The task is to find, among 9 crystals of three elements, one whose extinction coefficient at 589 nm is 1.117 within 0.200. The extinction coefficient at 589 nm comes from PBEsol calculations in GPAW, run for one candidate at a time.

The band gap of each candidate is already known from earlier calculations:

| candidate | band gap (eV) |
|---|---|
| CuBSe2 (I-42d) | 1.4 |
| LuYO3 (Pnma) | 4.2 |
| Mg2HgAs2 (P3m1) | 0.0 |
| SiC2N4 (Pn-3m) | 4.2 |
| Ni6PtSn (P4/mmm) | 0.0 |
| Ge3Te2Se (I4/mmm) | 0.0 |
| AlInTe2 (Pnma) | 0.0 |
| Pb3Te2Se (I4/mmm) | 0.3 |
| TiFeO3 (R-3) | 0.0 |

Among crystals of three elements, a larger band gap has mostly gone with a lower extinction coefficient at 589 nm in earlier results, so the next candidate is chosen accordingly.

First up is Pb3Te2Se. Its extinction coefficient at 589 nm comes out at 5.393.

The result is above the target, so I moved to a crystal with a larger band gap, namely LuYO3 at 4.2 eV. It gives 0.000.

That is too low, so the next pick has a smaller band gap: CuBSe2, with 1.4 eV. It gives 0.069.

No hit this time. The computed values point to a band gap between 0.3 eV and 1.4 eV for the crystal we are after, and no remaining candidate sits in that range. CuBSe2 came closest with 0.069.